## Density of W3MoSe8 (Imm2) as a function of biaxial strain in the (010) plane

Target: density of W3MoSe8 (Imm2) equal to 9.141 g/cm³ ± 0.020 g/cm³, varying the biaxial strain in the (010) plane. Method: PBE+D3(BJ), run in VASP. Only the settings -2.25, -1.5, -0.75 and 0 % can be computed.

The search begins at 0 %, where the value obtained is 8.924 g/cm³. Present result: too low. Relevant relation: stretching a crystal usually lowers its density. Next setting: -0.75 %. Result at -0.75 %: 9.032 g/cm³. The linear estimate based on the last two runs is -1.51 %. At -1.5 %, the nearest setting available, the result is 9.142 g/cm³. This meets the target: at -1.5 % the value is 9.142 g/cm³.

The runs are summarized in the following table, in chronological order.

| strain (%) | density (g/cm³) |
|---|---|
| 0 | 8.924 |
| -0.75 | 9.032 |
| -1.5 | 9.142 |